## Memo: strain along [1-100] under uniaxial stress needed to reach a target volume per atom for MgZnO2 (R-3m)

To find the strain along [1-100] under uniaxial stress that brings the volume per atom of MgZnO2 (R-3m) to 9.890 Å³ (within 0.005 Å³), a series of PET-OMat-S calculations was run in UPET 0.3.1. Runs are available only at -2.4, -1.6, -0.8 and 0 %.

The first run, at 0 %, gives 9.928 Å³.

Current result: too high. It is known that stretching a crystal usually gives it more volume. That points to -0.8 %, which gives 9.892 Å³. Since this is within tolerance, the search ends after two runs.